Here the question is which crystal among 9 crystals of space group Fd-3m reaches a band gap of 0.61 eV, within 0.10 eV. We calculate the band gap candidate by candidate with revPBE in GPAW 26.7.0. The following table shows the mean nearest-neighbour distance for each candidate, as obtained in earlier calculations.

```
candidate  mean nearest-neighbour distance (Å)
SnO2                                     1.933
Zr3N4                                    2.144
Ge3N4                                    1.958
GeO2                                     1.752
LiAl                                     2.777
CO2                                      1.379
Sn3N4                                    2.151
Si3N4                                    1.829
TiO2                                     1.829
```

Earlier results for crystals of space group Fd-3m show that those with a larger mean nearest-neighbour distance mostly have a smaller band gap, and we use this to guide the choice of candidates.

The calculation for LiAl, our first candidate, yields 0.00 eV. That falls short of the target, so we move to Sn3N4, which has a smaller mean nearest-neighbour distance of 2.151 Å. The calculation gives 0.19 eV. Because the value is below the target, we look for a smaller mean nearest-neighbour distance and take Ge3N4 (1.958 Å). Its result is 1.72 eV. From the last two results, a linear estimate gives a mean nearest-neighbour distance of roughly 2.098 Å. Among the candidates left, Zr3N4 is nearest with 2.144 Å. The result is 0.65 eV. This is the crystal we wanted, found after four runs.